The aim is to find the biaxial strain in the (010) plane at which the strain normal to the plane of V2WMoS8 (Pmm2) reaches 0.4 %, within 0.1 %. This is determined with PBE+D3(BJ) calculations in VASP. Runs are available at -3, -1.5, +1.5 and +3 % and at no intermediate or further settings.

A first run at +3 % results in -1.3 %.

The result so far is too low. Since a crystal that is stretched in a plane usually gets thinner across it, the next run used -1.5 %, which gave 0.4 %. This is sufficiently close to the target of 0.4 %, so the search ends after two runs.